The question: at which biaxial strain in the (0001) plane does the density of GeC (P3m1) reach 5.79 g/cm³, within 0.02 g/cm³? We answer it with GFN1-xTB calculations in tblite. Only -4.5, -3, -1.5 and 0 % can be used as settings.

We start at 0 %. The result is 5.66 g/cm³. The current result is too low. We know that stretching a crystal usually lowers its density. So we move to −3 %. The result there is 5.94 g/cm³.

The linear estimate from the last two runs is about −1.4 %. We take −1.5 %, the closest available setting. The result is 5.80 g/cm³. This meets the target of 5.79 g/cm³. The search took three runs.